This search looked for a crystal among 12 crystals of space group F222 whose shear modulus came to 54.6 GPa within 3.0 GPa, calculating each candidate in turn with SevenNet-l3i5 in SevenNet. Before the search, the formation energy of each candidate was known from earlier calculations. The values were these.

```json
[
  {"candidate": "TiTaSi2Ge2", "formation energy (eV/atom)": -0.419},
  {"candidate": "ScTaGe4", "formation energy (eV/atom)": -0.380},
  {"candidate": "MoSiGe", "formation energy (eV/atom)": -0.267},
  {"candidate": "TiVSi2Ge2", "formation energy (eV/atom)": -0.364},
  {"candidate": "Cd2AuPtPb2", "formation energy (eV/atom)": -0.165},
  {"candidate": "VSiGe", "formation energy (eV/atom)": -0.297},
  {"candidate": "TiWSi2Ge2", "formation energy (eV/atom)": -0.326},
  {"candidate": "Cd2NiAuPb2", "formation energy (eV/atom)": -0.012},
  {"candidate": "HfTiSi4", "formation energy (eV/atom)": -0.543},
  {"candidate": "TiVSi4", "formation energy (eV/atom)": -0.530},
  {"candidate": "TiVGe4", "formation energy (eV/atom)": -0.282},
  {"candidate": "TiNbSi4", "formation energy (eV/atom)": -0.570}
]
```

Among crystals of space group F222, a higher formation energy had mostly gone with a lower shear modulus in earlier results, and the candidates were chosen accordingly.

Calculation began with HfTiSi4, whose shear modulus came out at 63.3 GPa. The result exceeded the target, and TiVSi4, whose formation energy was -0.530 eV/atom, was chosen for its higher formation energy. It gave 67.1 GPa. With TiVSi4, the result went the wrong way despite the rule of thumb, which showed that the formation energy alone did not settle the matter. The search was continued. Since the value was above the target, the search moved to a higher formation energy with ScTaGe4, at -0.380 eV/atom, which gave 56.1 GPa. This crystal was the one sought, and no further candidates were examined.